Target: volume per atom of Cd4SiSnO8 (P2/m) equal to 11.744 Å³, tolerance 0.020 Å³. Variable: pressure. Method: PBEsol. Program: VASP. Runs are available only at the following settings: 0, 1.5, 3, 4.5 and 6 GPa.

At 0 GPa, the calculated value is 11.848 Å³.

As pressure lowers the volume per atom, a value that is too high indicates on which side to continue. The next run uses 3 GPa and yields 11.634 Å³.

The last two results, joined by a straight line, put the target near 1.5 GPa. The run is made at 1.5 GPa, the closest available setting, and gives 11.739 Å³.

This is within the tolerance, and the search ends.